Selection of a crystal by density of states near the Fermi level among crystals of space group P3m1

Target: a density of states near the Fermi level of 0.6 states/eV per atom, within 0.1 states/eV per atom. Candidates: 10 crystals of space group P3m1. Method: PBE in CP2K, one candidate per run. Values of volume per atom for each candidate, from earlier calculations, are listed below.

```
candidate	volume per atom (Å³)
Ti2NbCN2	10.2
Zr2HfCN2	12.4
NiSnN2	13.3
SiSnPb	32.6
Zr2NbCN2	11.9
WMoGeC	13.2
TaVCN	10.1
Hf2NbCN2	11.5
Al2InBAs4	22.7
In4Sb3As	35.0
```

Among crystals of space group P3m1, a larger volume per atom has mostly been found together with a lower density of states near the Fermi level in earlier results. This trend is used to select candidates.

The search starts with WMoGeC, which gives 0.4 states/eV per atom. Too low. Moving to a smaller volume per atom, the next run is TaVCN (volume per atom 10.1 Å³), with a result of 0.7 states/eV per atom. The result matches the target, which identifies this crystal as the one sought and ends the search.